The question is which of 16 crystals of three elements has a formation energy of -1.44 eV/atom, within 0.07 eV/atom. I calculate the formation energy with PBEsol in CP2K 2026.2, one candidate at a time. For each candidate I already have the mean atomic mass:

```
candidate     structure  mean atomic mass (u)
TiTaW2             P4mm                   149
Sc4InN5            R-3m                    36
AlGa7Pt4          P-43m                   108
CuPtMo2            Pmm2                   113
NiPdSi2          Pmn2_1                    55
AlCoW            P3_112                    90
BaCaSi4           P-3m1                    48
NiAuSn4          P4/mmm                   122
NiPtRu2            P3m1                   114
HfNiSi     half-Heusler                    88
ZrCu2Hg         Heusler                   105
TiAlRu2          P4/mmm                    69
Ga2SbP            P-4m2                    73
MgSeO4             Cmcm                    28
AlHO2              Pnma                    15
CrCdTe2             R3m                   105
```

Among crystals of three elements, a higher mean atomic mass has mostly gone with a higher formation energy in earlier results, so I chose the next candidate on that basis. I began with AlGa7Pt4. Its formation energy comes out as -0.62 eV/atom. Above the target, so next comes TiAlRu2, whose mean atomic mass is lower at 69 u. It gives -0.72 eV/atom. The value lies above the target, which points to a lower mean atomic mass. The next candidate is MgSeO4, with 28 u, and it yields -1.44 eV/atom. That matches the target of -1.44 eV/atom, and the search ends after three runs.